Which pressure brings ZnTe (P6_3mc) to the wanted mean nearest-neighbour distance

You wanted to know at which pressure ZnTe (P6_3mc) has a mean nearest-neighbour distance of 2.628 Å, to within 0.003 Å. I ran r2SCAN in the unnamed plane-wave code at several settings to find out. Keep in mind that the calculations can only be done at 0, 1, 2 and 4 GPa.

I started at 0 GPa, which gave 2.646 Å. With the current value too high, and given that pressure usually brings the atoms closer together, the sensible next step was 2 GPa. It produced 2.613 Å. Going by a straight line through the last two points, about 1.1 GPa should hit the target. The nearest setting, 1 GPa, gave 2.629 Å. Since that falls inside the tolerance, no further runs were needed. In total it took three runs.